Using PBEsol in VASP 6.6.1, we calculated the melting point for one candidate at a time in order to find which of 9 crystals of two elements reaches 2067 K within 50 K. Melting was simulated with a machine-learned potential, and the result corrected to PBEsol. Prior calculations have established the bulk modulus of all the candidates, and we summarise them as follows.

| candidate | structure | bulk modulus (GPa) |
|---|---|---|
| BaTe | rock salt | 32 |
| ZrOs | CsCl type | 229 |
| ZrMo2 | cubic Laves | 203 |
| MgZn2 | cubic Laves | 73 |
| ZnCu | CsCl type | 135 |
| TaRh3 | Cu3Au type | 294 |
| Al2Au | antifluorite | 115 |
| ScAu2 | I4/mmm | 140 |
| Rb2Te | antifluorite | 13 |

For crystals of two elements, previous calculations indicate that those with a higher bulk modulus mostly also have a higher melting point, and the next candidate was chosen on this basis.

The first candidate, ZrMo2, gave a melting point of 2121 K. To lower the value, a candidate with a lower bulk modulus was selected. ZnCu, with 135 GPa, gave 843 K. The result lies below the target. The next candidate, ScAu2, has a higher bulk modulus (140 GPa) and gave 1717 K. On the basis of the results obtained so far and the rule that guided the search, the sought crystal should have a bulk modulus between 140 GPa and 203 GPa. None of the untried candidates falls within this range. The closest value found was that of ZrMo2, at 2121 K.